The volume per atom of crystals of space group I4/mmm: a search for a target value

Our goal is a volume per atom of 30.0 Å³, within 0.9 Å³, and the candidates are 11 crystals of space group I4/mmm. Each is calculated separately with PBE using VASP 6.6.1.

Each candidate's mean atomic mass, known beforehand, appears in the table that follows.

<table>
<tr><th>candidate</th><th>mean atomic mass (u)</th></tr>
<tr><td>Ge2SnP2</td><td>65.18</td></tr>
<tr><td>Zr2PdC2</td><td>62.58</td></tr>
<tr><td>Ca3O</td><td>34.06</td></tr>
<tr><td>SiO3</td><td>19.02</td></tr>
<tr><td>Al2SiF2</td><td>24.01</td></tr>
<tr><td>Ba2H</td><td>91.89</td></tr>
<tr><td>Al3Si2F</td><td>26.02</td></tr>
<tr><td>Ti2Nb2Ge</td><td>70.84</td></tr>
<tr><td>ReBi2</td><td>201.39</td></tr>
<tr><td>Co</td><td>58.93</td></tr>
<tr><td>NbH8</td><td>11.22</td></tr>
</table>

For crystals of space group I4/mmm, earlier results suggest that the mean atomic mass and the volume per atom tend to rise together: a higher mean atomic mass mostly comes with a larger volume per atom. This guides the choice of candidates.

For the first candidate, Al3Si2F, the volume per atom is found to be 19.6 Å³.

Because the last value is too low, the next candidate should have a higher mean atomic mass. Ba2H, at 91.89 u, is chosen and yields 36.0 Å³.

If the last two results are joined by a straight line, the target falls at a mean atomic mass of about 67.79 u. The nearest candidate still available is Ge2SnP2, at 65.18 u, with a result of 29.9 Å³.

This crystal is therefore the one the search was looking for.